The aim is to identify, among 11 crystals of two elements, one with an effective hole mass of 0.750 mₑ within 0.060 mₑ, and to this end the candidates are calculated one at a time with r2SCAN in GPAW 26.7.0. Earlier calculations have already provided the minimum direct gap for every candidate, and these values are collected below.

```
candidate  structure  minimum direct gap (eV)
SiSn           P-6m2                    0.405
SnS2           I-42d                    2.353
AlSb        wurtzite                    1.418
SrI2        fluorite                    3.603
Li2Se          Pn-3m                    3.182
TiO2            Pbca                    2.686
HfO2        fluorite                    4.311
SiGe2          I-4m2                    0.735
MgSe       rock salt                    3.485
Ta3N5           Cmcm                    1.839
FeS2            Pnnm                    1.664
```

For crystals of two elements, earlier results indicate that a larger minimum direct gap mostly comes with a larger effective hole mass. This relation is used to direct the search.

The search begins with SiSn, whose effective hole mass comes out as 0.124 mₑ.

Since this is too low, a crystal with a larger minimum direct gap is taken next: AlSb, with a minimum direct gap of 1.418 eV, which gives 0.246 mₑ.

Because the value is below the target, Ta3N5 is tried next, since its minimum direct gap of 1.839 eV is larger. It returns 0.559 mₑ.

A linear estimate from the two latest results gives a minimum direct gap of about 2.096 eV for the target, and SnS2, which at 2.353 eV comes nearest among the remaining crystals, gives 0.693 mₑ.

With this result, the crystal in question is identified as the one that was sought, after four runs in total.